For ReMoTe2S2 (P3m1), which strain along [0001] under uniaxial stress gives a density of 8.36 g/cm³? Within 0.01 g/cm³ is close enough. Calculations with PBE+D3(BJ) in the unnamed code will tell. The available settings are -1.6, -0.8, 0, +0.8 and +1.6 %. No others can be run.

At +1.6 %, the starting point, the value is 8.21 g/cm³. So far the value is too low. Since stretching a crystal usually lowers its density, the search moves to 0 %. The result is 8.32 g/cm³. A linear estimate from the last two points puts the target near -0.58 %. We run at -0.8 %, the closest setting on offer, and get 8.36 g/cm³. The target is met, so the search finishes.